The pressure at which NiB (Cmcm) reaches a given lattice parameter c

At what pressure does the lattice parameter c of NiB (Cmcm) come to 2.947 Å, within 0.002 Å? This is answered by calculations with PET-OMat-S, carried out in UPET. The settings covered by the runs are 0, 3, 6, 9 and 12 GPa. No other settings can be checked with this data.

A first run is made at 12 GPa. It gives 2.938 Å. The value so far is too low. Since pressure usually shortens the lattice parameters, the next run uses 9 GPa, which gives 2.946 Å. Since this falls within the tolerance, the search is complete.